This section determines which biaxial strain in the (0001) plane brings the strain normal to the plane of Zr2CdHgS6 (R32) to -2.3 % within 0.2 %, using PET-OMAD-S in UPET 0.3.1. Calculations are available only at -1.6, -0.8, +0.8 and +1.6 %.

Beginning at -0.8 %, the calculation returns 1.2 %.

It is known that a crystal that is stretched in a plane usually gets thinner across it. Given a result that is too high, the search continued with +0.8 %, which gave -1.1 %.

A straight line through the last two runs reaches the target at about +1.63 %. The nearest available setting is +1.6 %, which gives -2.3 %.

The value falls within the tolerance, which ends the search after three runs.